Finding the pressure that gives Lu2Bi2AsCl (P3m1) the wanted mean nearest-neighbour distance

Question: at which pressure does Lu2Bi2AsCl (P3m1) reach a mean nearest-neighbour distance of 2.918 Å, to within 0.002 Å? The answer comes from r2SCAN+D3(BJ) calculations run in the unnamed code. The available runs cover 0, 1, 2, 3 and 4 GPa, and nothing in between or beyond.

The first run, at 0 GPa, gives 2.929 Å. The value so far is too high. Since pressure usually brings the atoms closer together, the next setting to try is 1 GPa, which gives 2.919 Å. That counts as a match for the target, and the search ends here after two runs.